Using SevenNet with SevenNet-0, I determine at which strain along [010] under uniaxial stress the volume per atom of SiGe (Pm) is 21.894 Å³, to within 0.020 Å³. The set of settings I can compute is fixed to -1.6, -0.8, 0, +0.8 and +1.6 %, and no other setting can be checked.

My first calculation is at 0 %, with a result of 22.036 Å³. So far the value is too high. It is known that stretching a crystal usually gives it more volume. I therefore choose −0.8 % as the next setting and obtain 21.959 Å³. The linear estimate from the last two runs is about −1.48 %. The closest setting is −1.6 %. It gives 21.884 Å³. That meets the target of 21.894 Å³ within the tolerance, and the search ends after three runs.